For MgZnO2 (P3m1), a volume per atom of 12.268 Å³ is wanted, with a tolerance of 0.010 Å³. The biaxial strain in the (0001) plane is changed from run to run, and the volume per atom is calculated each time with PBE in the unnamed plane-wave code. Runs are restricted to a fixed set of settings, namely -0.8, 0, +0.8 and +1.6 %.

At +0.8 %, the first run gives 12.355 Å³. The result obtained so far is too high. This can be corrected by using the fact that stretching a crystal usually gives it more volume. On that basis -0.8 % is chosen, giving 12.163 Å³.

By a linear estimate through the last two points, about +0.08 % would be needed. The run is therefore made at 0 %, the nearest available setting, and gives 12.263 Å³. The target is therefore met within the tolerance, and the search ends here after three runs.